Finding the biaxial strain in the (001) plane that gives Al2In5N7 (C2) a chosen strain normal to the plane

Using UPET with PET-OMat-S, runs at several values of the biaxial strain in the (001) plane are made until the strain normal to the plane of Al2In5N7 (C2) is within 0.1 % of −1.5 %. Runs are available only at the following settings: -1.6, -0.8, +0.8 and +1.6 %.

The first run, at −1.6 %, gives 1.4 %. The value so far is too high. Since a crystal that is stretched in a plane usually gets thinner across it, the next setting to try is −0.8 %, and it gives 0.7 %.

The last two runs, joined by a straight line, give an estimate of about +1.71 %. The next run therefore goes to +1.6 %, the nearest available setting, giving −1.5 %. That is within the tolerance of the target, so the search ends after three runs in total.